Goal: the pressure that brings the lattice parameter c of SiSn (I-4m2) to 2.9637 Å, within 0.0050 Å. Each run is a calculation with r2SCAN in GPAW 26.7.0. The setup allows runs at 0, 2, 4 and 6 GPa, with no settings in between or beyond these.

Starting at 0 GPa, the calculation gives 3.0457 Å.

So far the result is too high. It is known that pressure usually shortens the lattice parameters. That points to 4 GPa as the next setting, and it gives 2.9789 Å.

Still short of the target in the same direction. The run at 6 GPa gives 2.9524 Å.

Result: no suitable setting. 4 GPa and 6 GPa are adjacent, and the target of 2.9637 Å falls between their values, though neither is within the tolerance. Of the two, 6 GPa is closer, giving 2.9524 Å. Linear interpolation suggests the target would be met at about 5.1 GPa.

Below is the full list of these runs, in the order in which they were run.

```
pressure (GPa)	c (Å)
0	3.0457
4	2.9789
6	2.9524
```